We are looking among 10 crystals that contain caesium for one with a minimum direct gap of 6.335 eV, give or take 0.200 eV. Each candidate is calculated separately with HSE06@PBE in GPAW. The crystal structures were relaxed beforehand with PBE, a different method from the one used here.

Here is the mean atomic mass of every candidate, which we know beforehand.

| candidate | mean atomic mass (u) |
|---|---|
| Cs3K2Cl5 (P4/mmm) | 65.42 |
| Cs2RbInF6 (Fm-3m) | 58.01 |
| CsAu3SbCl (P3m1) | 146.84 |
| Cs2Au2Br5Cl (Fmm2) | 109.47 |
| CsLiS2 (P3m1) | 50.99 |
| Cs2Ge2I3Cl3 (P-4m2) | 89.81 |
| Cs2ZrCl6 (Fm-3m) | 63.30 |
| Cs3Rb2Cl5 (P4/mmm) | 74.69 |
| CsLiTeO4 (I-4) | 47.35 |
| CsHgF3 (cubic perovskite) | 78.10 |

Among crystals that contain caesium, a higher mean atomic mass has mostly gone with a smaller minimum direct gap in earlier results. That guides which candidate we try.

Starting with CsHgF3, we get 4.677 eV. That is too low, so the next pick has a lower mean atomic mass: Cs2RbInF6, at 58.01 u. It gives 7.611 eV. The linear estimate from the last two results is a mean atomic mass of about 66.75 u. Of those left, Cs3K2Cl5 is nearest at 65.42 u: 6.200 eV. The search stops with this crystal, since it is the one we were looking for.